Using GPAW with PBE, we search for the share of P replaced by As at which AlP (zinc blende) has a density of 3.581 g/cm³, to within 0.060 g/cm³. Runs can be done at 0, 25, 50, 75 and 100 %, but not at any setting in between or beyond.

At 75 %, the first result is 3.299 g/cm³. We are below the target, and with only one run we cannot say which way to go. Trying 50 % gives 2.989 g/cm³.

A linear estimate from the last two runs points to about 98 %. We use 100 %, the nearest setting we can run, and obtain 3.587 g/cm³. That falls close enough to 3.581 g/cm³, and the search is done.